**Elastic constant C11 of crystals of space group P3m1: search for a target value**

To find which of 11 crystals of space group P3m1 has an elastic constant C11 of 113.56 GPa within 3.00 GPa, candidates are calculated singly with PBE+D3(BJ) in Quantum ESPRESSO.

For each candidate, the formation energy is known from earlier calculations:

| candidate | formation energy (eV/atom) |
|---|---|
| Sn2I3Br | -0.8708 |
| Pb2I3Br | -0.9866 |
| Bi2Te2ICl | -0.5704 |
| Zn2BrCl3 | -1.1424 |
| Mg2BrCl3 | -1.9380 |
| Ca2BrCl3 | -2.4886 |
| Be3CS | -0.1319 |
| SnSeS | -0.4411 |
| Al4SeS3 | -0.8526 |
| Mg2IBr3 | -1.6357 |
| AlGaSeS | -0.7066 |

Earlier results for crystals of space group P3m1 show that those with a higher formation energy mostly have a higher elastic constant C11. This trend guided the choice of candidates.

1. The first candidate is Ca2BrCl3, with an elastic constant C11 of 46.50 GPa.
2. This is too low, so a crystal with a higher formation energy is next: Mg2BrCl3, at -1.9380 eV/atom. It gives 70.74 GPa.
3. A linear estimate from the last two results gives a formation energy of about -0.9654 eV/atom. Of the remaining candidates, Pb2I3Br (-0.9866 eV/atom) is closest. It yields 25.44 GPa.
4. The result for Pb2I3Br moved away from the target, against the rule of thumb. So the formation energy is not all that counts, and the search goes on. Since the value is below the target, SnSeS is chosen for its higher formation energy of -0.4411 eV/atom. Its result is 113.47 GPa.

This crystal meets the target of 113.56 GPa, so the search stops here.